# Finding the right pressure for a chosen lattice parameter a in B3AsP2 (Pmm2)

The goal is a lattice parameter a of 3.1637 Å for B3AsP2 (Pmm2), give or take 0.0050 Å. The question is what pressure gets there. We use PBEsol calculations in VASP to find out. Runs were possible at a fixed set of settings only. These were 0, 4, 8 and 16 GPa.

The first run is at 0 GPa. It gives 3.2560 Å. The search tries 4 GPa next and gets 3.2302 Å. The reason for this choice is simple. The value was too high, and pressure usually shortens the lattice parameters. A linear estimate puts the target at roughly 14.3 GPa. We try 16 GPa, the nearest setting, and get 3.1650 Å. The value is within the tolerance. No further runs are needed.